Among 12 crystals that contain carbon, a crystal is sought whose Debye temperature is 701.9 K ± 20.0 K. Candidates are calculated one by one with SevenNet-l3i5 in SevenNet.

Earlier calculations give the following values of volume per atom for the candidates.

```
candidate  structure  volume per atom (Å³)
TaNb2CN2          Cm                11.244
Nb2WCN2           Pm                11.631
Zr2V2C3N        R-3m                10.927
Al2CO            R3m                11.746
Ta2C       CdI2 type                14.033
HfNb2C3        P-3m1                11.794
Ga4CO4        Cmc2_1                14.164
Si4Ge3C        P-43m                18.729
TaNbC2          Pmmn                11.351
Hf3C2N        I4/mmm                12.316
La2HC           R-3m                20.028
MgHfInC        P-6m2                18.209
```

Earlier results for crystals that contain carbon show that those with a larger volume per atom mostly have a lower Debye temperature. This guides the choice of the next candidate. TaNb2CN2 is calculated first. Its Debye temperature is 586.9 K. The result falls short of the target. The next candidate has a smaller volume per atom: Zr2V2C3N (10.927 Å³), giving 694.5 K. This crystal is the one sought, and the search ends after two runs.